Finding a target formation energy among crystals that contain gallium

Target: formation energy equal to -0.2415 eV/atom within 0.0300 eV/atom, among 13 crystals that contain gallium. Method revPBE+D3(BJ), code VASP 6.6.1, one candidate per run.

Known mean nearest-neighbour distances from earlier calculations, per candidate:

```
candidate        structure  mean nearest-neighbour distance (Å)
Sr2CaGa3Ge3H3           R3                                2.103
AlGa2InS6               R3                                2.387
GaInS3                 R-3                                2.427
Ga2TeSe                R3m                                2.506
AlGaS3                 R-3                                2.354
SrCa2Ga3Ge3H3           R3                                2.091
Ga2SbAs                R3m                                2.501
Al2Ga3InN6            P3m1                                1.934
GaAs           zinc blende                                2.447
Al2Ga3InSb6           P3m1                                2.658
Al2Ga3InAs6           P3m1                                2.457
Ga3Sb2As              Imm2                                2.518
Al2Ga3InP6            P3m1                                2.357
```

The choice is guided by earlier results for crystals that contain gallium, where a larger mean nearest-neighbour distance mostly came with a higher formation energy.

I started with GaAs. Result: -0.2823 eV/atom.

The result is too low. Al2Ga3InAs6, whose mean nearest-neighbour distance is 2.457 Å and so larger, gives -0.2611 eV/atom.

That is close enough to -0.2415 eV/atom to be within the tolerance, so this crystal is the one sought.